### Selecting among films that contain lutetium by ionisation energy

Which of 9 films that contain lutetium has an ionisation energy of 3.4 eV, within 0.1 eV? The ionisation energy is determined for one candidate at a time with VASP using LAK. All crystals were first relaxed at the PBE level, and these structures were then used throughout. Earlier calculations provide the band gap for every candidate, as summarised below.

| candidate | crystal structure | film | band gap (eV) |
|---|---|---|---|
| LuNbO4(001) | P2_1 | 16.0 Å | 2.885 |
| Lu2YSc3In3N9(010) | – | 7 Å, Lu at the surface | 1.686 |
| LuSc2N3(010) | Immm | 4.6 Å | 1.096 |
| Lu2SeO2(0001) | – | 12 Å, Se at the surface | 1.523 |
| LaLuO3(11-20) | P3m1 | 7.5 Å | 3.218 |
| Lu2SO2(0001) | – | 12 Å, S at the surface | 2.908 |
| LuF3(10-10) | P-3m1 | 13.4 Å | 7.437 |
| LuScO3(001) | C2/m | 5.9 Å | 4.038 |
| Lu2O3(0001) | – | 12 Å, O at the surface | 4.524 |

Earlier results for films that contain lutetium point to a common trend: where the band gap is larger, the ionisation energy is mostly higher as well. This relation guided the choice of candidates.

Lu2YSc3In3N9(010) is taken as the first candidate and yields 4.3 eV. As the result exceeds the target, the search turns to a crystal with a smaller band gap, namely LuSc2N3(010) (1.096 eV), and obtains 3.4 eV. The crystal thus satisfies the requirement, and the search concluded after two runs.